**The band gap of SiGe (Pmma) as a function of biaxial strain in the (010) plane**

For SiGe (Pmma), the band gap depends on the biaxial strain in the (010) plane. We look for the setting that gives 0.379 eV, within 0.020 eV, using rSCAN in GPAW 26.7.0. The choice is restricted. Runs are possible at -3, -2, -1 and 0 %, and not at values in between.

The first run, at -3 %, gives 0.178 eV. The opening run, at one extreme of the settings, fell short of the target. Because of this, only settings on one side are left. We try -1 % next and obtain 0.535 eV. The last two runs define a straight line. It meets the target at about -1.9 %, so we take the nearest setting, -2 %. The result is 0.382 eV. That value is near enough to the target, so we stop after three runs.